This search runs through 10 point defects in crystals that contain scandium to find a defect formation energy of -4.821 eV, allowing 0.300 eV. Calculations with PBEsol in VASP 6.6.1 are done for one crystal at a time.

The outward shift of the neighbours of each candidate is known from earlier calculations and is listed below.

```
candidate   crystal structure                                                                              defect  mean outward shift of neighbours (Å)
Sc3Al2N5                 R-3m                                           N vacancy (site 1 of 3), cell of 39 atoms                                   0.1
YSc2InN4                  R3m                                                         Y vacancy, cell of 31 atoms                                   0.1
YScTa2O8                   P2                                  O vacancy (next to 2 Ta and 1 Y), cell of 23 atoms                                   0.0
Sc2AlInN4                Pmm2  N vacancy (site 2 of 4), −1.6% biaxial strain in the (001) plane, cell of 31 atoms                                   0.0
MgScGaO4                 Imma                                                        Ga vacancy, cell of 27 atoms                                   0.3
ScInN2                   Pmm2                                   Sc-on-In antisite (site 1 of 3), cell of 24 atoms                                  -0.1
Sc3AlIn2N6                 Cm                                 N vacancy (next to 4 In and 2 Sc), cell of 35 atoms                                   0.0
Y2ScAlN4                 P2/m                            N vacancy (next to 1 Al, 2 Sc and 3 Y), cell of 31 atoms                                   0.1
YSc3InN5                   Cm                                          Sc vacancy (site 1 of 3), cell of 29 atoms                                   0.2
ScZnInO4                  R3m                                                        Sc vacancy, cell of 27 atoms                                   0.2
```

Earlier results for point defects in crystals that contain scandium show that those with a larger outward shift of the neighbours mostly have a higher defect formation energy. This guides the choice. The calculation for the Sc vacancy in YSc3InN5, the first candidate, yields 9.426 eV. To bring the value down, a candidate with a smaller outward shift of the neighbours is taken: the Sc-on-In antisite in ScInN2, at -0.1 Å. The result is -4.633 eV. The target was -4.821 eV. This crystal meets it within the tolerance, so the search stops here.